The question here is which uniaxial strain along z brings the volume per atom of Mg2Sn (Fm-3m) to 26.1 Å³, with a tolerance of 0.1 Å³. The runs were done with PBEsol in the unnamed plane-wave code. We can run the calculations at -2, -1.5, 0, +1 and +2 %, and at no other settings.

At 0 %, the first result is 25.6 Å³. The value so far is too low. Since stretching a crystal usually gives it more volume, the next run uses +1 %, which gives 25.9 Å³.

A straight line through the last two runs reaches the target at about +1.67 %. The nearest available setting is +2 %, which gives 26.1 Å³. That is close enough to the target of 26.1 Å³, and the search stops.